Among 15 crystals that contain oxygen, which one has a mean nearest-neighbour distance of 1.98 Å, within 0.02 Å? To answer this, we calculate the mean nearest-neighbour distance with PBE in VASP 6.6.1, one candidate after another. Each candidate is listed with its mean atomic mass, which is known beforehand.

\begin{tabular}{lr}
\hline
candidate & mean atomic mass (u) \\
\hline
MgBe3O4 (Cm) & 14.4 \\
La2Ti2O7 (Fd-3m) & 44.1 \\
HfSn3O8 (P-4m2) & 55.2 \\
MgZn5O6 (Cm) & 37.3 \\
Al2O3 (Cmcm) & 20.4 \\
Li2TaNbO6 (C2/c) & 38.4 \\
Ba2PbO4 (Pbam) & 78.0 \\
Y2GaInO6 (P-6m2) & 45.8 \\
LaTaVO6 (P312) & 51.9 \\
SrPbS2O6 (Pm) & 45.5 \\
Na5CoSO2 (P4/mmm) & 26.4 \\
LaSc2GaO6 (R3) & 39.5 \\
MgHf2ZnO6 (Pmc2\_1) & 54.3 \\
KInBP2HO9 (P-1) & 24.8 \\
Zr2HfSiO8 (Cmmm) & 43.1 \\
\hline
\end{tabular}

Among crystals that contain oxygen, a higher mean atomic mass mostly goes with a larger mean nearest-neighbour distance. We use this to guide the search.

1. The starting candidate is La2Ti2O7. The value obtained is 2.08 Å.
2. Too high. We move to a lower mean atomic mass and select MgZn5O6, with 37.3 u. There the value is 2.00 Å.

The result matches the target of 1.98 Å. This crystal is the one sought.